Among 12 crystals of space group P3m1, which one has a mean nearest-neighbour distance of 2.256 Å, within 0.030 Å? We calculate the mean nearest-neighbour distance one candidate at a time with PBEsol in VASP. The table below gives the mean atomic mass, which we already have for each candidate.

| candidate | mean atomic mass (u) |
|---|---|
| Si5GeC4 | 26.1 |
| GaIn2SbN2 | 74.9 |
| YCuTe2 | 101.9 |
| YAuSe2 | 111.0 |
| ScGaIn2As4 | 80.5 |
| Ga5BP6 | 45.4 |
| WMoSi | 102.6 |
| TaAl2WN4 | 59.3 |
| YGa7P8 | 51.5 |
| Cu3Au3Sn5Sb | 124.7 |
| CoRu | 80.0 |
| YGa2InN4 | 49.9 |

So, going by earlier results for crystals of space group P3m1, a higher mean atomic mass mostly means a larger mean nearest-neighbour distance, and that is how the candidate is chosen.

1. The first candidate is YCuTe2, with a mean nearest-neighbour distance of 2.675 Å.
2. We're above the target, so we pick YGa7P8, whose mean atomic mass of 51.5 u is lower. That gives 2.379 Å.
3. Drawing a straight line through the last two points, the target should sit near a mean atomic mass of 30.6 u. The closest remaining candidate is Si5GeC4, at 26.1 u, which gives 1.935 Å.
4. A straight line through the last two results puts the target at a mean atomic mass of about 44.5 u. Among the candidates left, Ga5BP6 comes nearest with 45.4 u, and it gives 2.250 Å.

So the search stops here, since this crystal is the one we were after, found after four runs.